This search covers 11 crystals of two elements. The target is a refractive index of 1.3, within 0.1. r2SCAN+D4 calculations in the unnamed code are run for one candidate at a time.

The table below gives the band gap of each candidate, taken from earlier calculations.

| candidate | band gap (eV) |
|---|---|
| KCl (rock salt) | 5.867 |
| CaCl2 (Pnnm) | 6.060 |
| RbCl (rock salt) | 5.588 |
| CaI2 (Pnnm) | 3.939 |
| AgCl (rock salt) | 1.476 |
| Mg3N2 (R-3c) | 1.866 |
| CdF2 (fluorite) | 3.819 |
| Ca3N2 (R-3c) | 1.238 |
| NaF (rock salt) | 7.312 |
| SiS2 (C222_1) | 3.031 |
| CsCl (rock salt) | 5.516 |

Earlier results indicate a rule for crystals of two elements. Those with a larger band gap mostly show a lower refractive index. The search relies on this rule.

We start with KCl. The calculation gives 1.5. Too high, so we move to a larger band gap. The candidate is NaF, at 7.312 eV. The calculation yields 1.3. This crystal fulfils the target of 1.3. The search is complete.